**Finding the share of S replaced by Te that gives GeSnS3 (P2_1/c) a chosen lattice parameter c**

For GeSnS3 (P2_1/c), we look for the share of S replaced by Te that gives a lattice parameter c of 8.0381 Å, to within 0.0100 Å. Each run is an rVV10 calculation in the unnamed code. Only the settings 0, 16.7, 50, 75 and 100 % are open to calculation, and no values in between can be tried.

Starting at 16.7 %, we find 6.9844 Å. This is too low, and a single run does not tell us which way to go. A second run at 75 % gives 8.0315 Å. This result lies within the tolerance, which completes the search.